At which strain along [100] under uniaxial stress does the volume per atom of AlInP2 (P-4m2) reach 23.301 Å³, within 0.020 Å³? To answer this, calculations with PET-OMat-S in UPET are run at several settings. In answering it, we can draw only on calculations at -3.6, -2.4, -1.2 and 0 %, the settings at which runs are possible.

Starting at 0 %, we obtain 23.427 Å³.
The result up to this point is too high. It is known that stretching a crystal usually gives it more volume, so the setting has to be shifted accordingly, and with −2.4 % the calculation gives 23.152 Å³.
A linear estimate from the last two runs places the target at roughly −1.1 %, so the next run is at the nearest available setting, −1.2 %. It gives 23.295 Å³.
The result is close enough to the target value of 23.301 Å³ to fall within the tolerance, and the search is complete after three runs.